## Screening crystals that contain silver by their volume per atom

This search asks which of 10 crystals that contain silver reaches a volume per atom of 18.64 Å³, within 0.40 Å³. We use MACE-MPA-0 in MACE 0.3.16 and calculate one candidate at a time. For each candidate we already know the mean atomic mass, as the following table shows.

\begin{tabular}{lrr}
\hline
candidate & structure & mean atomic mass (u) \\
\hline
LiAg3Rh2O6 & C2/m & 53 \\
CuAg2Sn & P3m1 & 99 \\
Al12AgAu3 & Im-3m & 64 \\
Co3CuAg2 & P3m1 & 76 \\
VAgS3 & R3c & 51 \\
TaAlCoAg & F-43m & 94 \\
AgPt & WC type & 151 \\
La2AgIrSb2 & R3m & 137 \\
Cd2AgH3O & P4/mmm & 50 \\
CaAg4Bi2 & R-3m & 127 \\
\hline
\end{tabular}

Our choice was guided by earlier results for crystals that contain silver, which show that those with a higher mean atomic mass mostly also have a larger volume per atom.

1. Our first choice is Cd2AgH3O, with a calculated volume per atom of 13.32 Å³.
2. The result is below the target. Following the rule of thumb, we turn to a higher mean atomic mass and try TaAlCoAg (94 u), which gives 14.97 Å³.
3. Since we are below the target, we look for a higher mean atomic mass. For CaAg4Bi2 it is 127 u, and the result is 23.78 Å³.
4. The last two results define a straight line, which meets the target at a mean atomic mass of about 108 u. Of the remaining candidates, CuAg2Sn with 99 u is nearest to this, and it gives 18.85 Å³.

This is the crystal we were looking for, so the search ends here after four runs.